## Screening crystals that contain oxygen for a target bulk modulus

This search goes through 15 crystals that contain oxygen, calculating the bulk modulus of each in turn with MACE-MPA-0+D3(BJ) in MACE, until one reaches 161 GPa within 6 GPa. From earlier calculations, each candidate has a known volume per atom:

```
candidate,volume per atom (Å³)
HfO2 (P4_2/nmc),11.023
HfGeO4 (P2_12_12),10.734
LaScAl2O6 (R3),10.465
Ti2N2O (Cmc2_1),15.989
Li4Sn2S5O (Cm),19.522
ScZn3InO6 (R3m),12.733
YSbO4 (P2/c),12.832
AlGaAu2O4 (R-3m),11.737
SiGe2PbN4O2 (P1),14.492
CsRbAs2O4 (Pmc2_1),21.204
HfZnO3 (R3c),11.708
K4IrO4 (I4/m),17.982
Ba3Lu2O6 (I4/mmm),18.023
Ba2ZrTiO6 (Fm-3m),13.958
Sc2SiGeO7 (Cm),12.130
```

For crystals that contain oxygen, a larger volume per atom has mostly gone with a lower bulk modulus in earlier results. The choice is guided by that. With Li4Sn2S5O as the starting point, the result is 40 GPa. With the value too low, ScZn3InO6 is tried next for its smaller volume per atom of 12.733 Å³. Result: 139 GPa. Linear estimate: a volume per atom near 11.224 Å³. The closest remaining candidate is HfO2 at 11.023 Å³, which yields 186 GPa. Drawing a straight line through the last two points suggests a volume per atom of roughly 11.933 Å³, so AlGaAu2O4 (11.737 Å³) is next. It gives 161 GPa. This is the crystal that was looked for. It meets 161 GPa, and the search needed four runs.